Determination of the biaxial strain in the (001) plane that yields a target mean nearest-neighbour distance in NiPtSiGe (Pm)

Calculations with PBE in VASP are used to find the biaxial strain in the (001) plane at which the mean nearest-neighbour distance of NiPtSiGe (Pm) is 2.3793 Å, within 0.0007 Å. The available runs are restricted to -1.5, 0, +1.5 and +3 %, and no intermediate settings can be computed.

At 0 %, the first calculation yields 2.3843 Å. The current value is too high. It is known that stretching a crystal usually moves its atoms apart. The search therefore moves to -1.5 %, which yields 2.3790 Å. The result is within the tolerance, so the search is complete after two runs.